The surface energy of films with (10-10) faces: a screening study

The task is to find, among 11 films with (10-10) faces, one with a surface energy of 3.037 J/m², within 0.100 J/m². Candidates are calculated one after another with PBE in the unnamed plane-wave code.

The mean nearest-neighbour distance of each candidate is known from earlier calculations and is listed in the table below.

```
candidate             crystal structure    film  mean nearest-neighbour distance (Å)
MnPtTe2(10-10)                    P-3m1  14.8 Å                                2.771
Ti3Ta3Cu2Ru4(10-10)               P-3m1  11.4 Å                                2.588
ZrTa2N3(10-10)                    P-62m   4.6 Å                                2.002
AlGa2In3As3P3(10-10)               P31m   6.2 Å                                2.452
HfOs2(10-10)                   P6_3/mmc   4.5 Å                                2.636
Mg2CdO3(10-10)                    P-3m1  10.8 Å                                2.043
AlP(10-10)                     wurtzite  10.1 Å                                2.335
CdTe(10-10)                    wurtzite  12.1 Å                                2.813
Ru(10-10)                           hcp   9.3 Å                                2.621
InN(10-10)                     wurtzite  15.5 Å                                2.143
Mn3CdTe4(10-10)                   P-3m1   3.7 Å                                2.812
```

Among films with (10-10) faces, a larger mean nearest-neighbour distance has mostly gone with a lower surface energy in earlier results. This guides which candidate to try next.

We start with MnPtTe2(10-10), which gives 0.253 J/m². The result is too low. Going to a smaller mean nearest-neighbour distance leads us to Mg2CdO3(10-10) (mean nearest-neighbour distance 2.043 Å), with a result of 2.132 J/m². Since the result is below the target, the next candidate should have a smaller mean nearest-neighbour distance. We choose ZrTa2N3(10-10) (2.002 Å), which gives 2.937 J/m². This meets the target: ZrTa2N3(10-10) has 2.937 J/m², found in three runs.